Co5Ni3SiGe3 (P3m1): locating the pressure that yields a chosen maximum atomic spin moment

The question is at which pressure the maximum atomic spin moment of Co5Ni3SiGe3 (P3m1) reaches 0.37 μB, within 0.01 μB. Calculations with PBEsol in SIESTA 5.4.2 are used to answer it. Only the settings 0, 4, 8 and 12 GPa were available for the calculations.

The series began at 8 GPa, with a result of 0.33 μB.

As the value is too low and the direction is not yet known, a second point was calculated at 12 GPa. The result was 0.28 μB.

A linear estimate from the last two results places the target near 4.8 GPa. The run at 4 GPa, the closest setting available, gave 0.37 μB.

The result agrees with the target of 0.37 μB within the tolerance, so no further runs are needed. The search took three runs.

The following table lists the runs in the order of their execution.

| pressure (GPa) | max. spin moment of an atom (μB) |
|---|---|
| 8 | 0.33 |
| 12 | 0.28 |
| 4 | 0.37 |